At which biaxial strain in the (001) plane does the mean nearest-neighbour distance of In2CdSe4 (I-42m) come to 2.626 Å, within 0.001 Å? I answered this with PBEsol calculations in CP2K 2026.2. The available settings are -2.4, -1.2, 0, +1.2 and +2.4 %. No runs are possible between or beyond these values.

I began with a run at 0 % and got 2.632 Å.

The value so far is too high. Since stretching a crystal usually moves its atoms apart, I moved to -2.4 %, which gave 2.619 Å.

A straight line through the last two runs reaches the target at about -1.1 %. The nearest setting available is -1.2 %, and it gave 2.626 Å.

Since this lies within the tolerance, no further runs were needed. The search took three runs in total.